I looked for a crystal with a maximum zone-centre phonon frequency without LO shift of 269.44 cm⁻¹, within 20.00 cm⁻¹, among 11 crystals of two elements, working through them one at a time with RPBE in GPAW 26.7.0. The table below lists the volume per atom of each candidate, taken from earlier calculations.

```json
[
  {"candidate": "AgRe", "structure": "CsCl type", "volume per atom (Å³)": 16.090},
  {"candidate": "NbC", "structure": "rock salt", "volume per atom (Å³)": 11.371},
  {"candidate": "SiC", "structure": "P6_3mc", "volume per atom (Å³)": 10.706},
  {"candidate": "CdF2", "structure": "fluorite", "volume per atom (Å³)": 14.238},
  {"candidate": "NiSi2", "structure": "fluorite", "volume per atom (Å³)": 13.757},
  {"candidate": "BeO", "structure": "zinc blende", "volume per atom (Å³)": 7.287},
  {"candidate": "GaN", "structure": "wurtzite", "volume per atom (Å³)": 12.409},
  {"candidate": "BeTe", "structure": "zinc blende", "volume per atom (Å³)": 23.375},
  {"candidate": "GaCo", "structure": "CsCl type", "volume per atom (Å³)": 12.368},
  {"candidate": "GaNi", "structure": "CsCl type", "volume per atom (Å³)": 12.771},
  {"candidate": "Al2Pt", "structure": "antifluorite", "volume per atom (Å³)": 17.878}
]
```

The choice was guided by earlier results for crystals of two elements, where those with a larger volume per atom mostly have a lower maximum zone-centre phonon frequency without LO shift.

1. To begin with I took NbC, which gave 511.32 cm⁻¹.
2. To bring the value down, the next candidate needed a larger volume per atom, so I took CdF2 (14.238 Å³), which gave 272.10 cm⁻¹.

This is therefore the crystal the search was meant to find, reached after two runs.